## The biaxial strain in the (100) plane that gives Li2MnSiO4 (I-42m) a chosen strain normal to the plane

Runs with PBEsol in VASP determine the biaxial strain in the (100) plane at which Li2MnSiO4 (I-42m) has a strain normal to the plane of −0.8 %, within 0.1 %. Only the settings -1, -0.5, +0.5 and +1 % are available for this search.

The first run, at −0.5 %, gives 0.4 %. The current value is too high. It is known that a crystal that is stretched in a plane usually gets thinner across it. This points the search to +1 %, and the run there gives −0.7 %. This meets the target of −0.8 % within the tolerance, so no further run follows.